Exercise: matching a maximum zone-centre phonon frequency without LO shift within a set of crystals of space group I-4m2

The task is to find, among 13 crystals of space group I-4m2, a crystal whose maximum zone-centre phonon frequency without LO shift is 777.4 cm⁻¹ within 30.0 cm⁻¹. Each candidate is computed in turn with PBE in VASP. Already available for each candidate is its mean atomic mass, as listed here.

| candidate | mean atomic mass (u) |
|---|---|
| In2BAs2P | 70.2 |
| SnBi | 163.8 |
| ScNbSi2O8 | 26.8 |
| AlIn2N3 | 49.8 |
| Ga3As2P | 65.0 |
| Al2GaAs3 | 58.1 |
| AlGa4Sb5 | 91.5 |
| AlIn2SbP2 | 73.4 |
| Mg5TeSe2S2 | 47.1 |
| Ga2In3P5 | 63.9 |
| HfSi2SnO8 | 40.1 |
| Li2ScInO4 | 29.7 |
| ZrSiO4 | 30.6 |

For crystals of space group I-4m2, a higher mean atomic mass mostly goes with a lower maximum zone-centre phonon frequency without LO shift, as earlier results show. We use this to choose.

To start, we take AlGa4Sb5, which gives 318.2 cm⁻¹. As the value falls short of the target, the next candidate should have a lower mean atomic mass. This is ZrSiO4, at 30.6 u, which gives 758.8 cm⁻¹. The search ends with ZrSiO4 at 758.8 cm⁻¹, after two runs.